## Screening of crystals of space group Immm for electronic permittivity

The objective is to find, among 11 crystals of space group Immm, a crystal whose electronic permittivity is 8.219 within 0.200. Each candidate is calculated separately with PBEsol in Quantum ESPRESSO. The table below lists the band gap of each candidate, as known from earlier calculations.

| candidate | band gap (eV) |
|---|---|
| Na2LiF3 | 6.56 |
| Li2AgCl3 | 2.50 |
| NaLi2F3 | 7.39 |
| Li2TiO3 | 2.13 |
| Al2InN3 | 2.44 |
| Hf2SeN2 | 1.97 |
| Li3BrCl2 | 5.39 |
| HfTi3O8 | 2.01 |
| Mg2ZnO3 | 2.84 |
| SiGe3O8 | 2.28 |
| Cs3BrCl2 | 4.49 |

For crystals of space group Immm, earlier results indicate that the electronic permittivity is mostly lower where the band gap is larger. This trend is used to select the next candidate. Starting with NaLi2F3, the calculation yields an electronic permittivity of 2.001. The result lies below the target, so Hf2SeN2 is taken next because of its smaller band gap of 1.97 eV. It gives 8.307. The crystal sought has thus been found after two runs.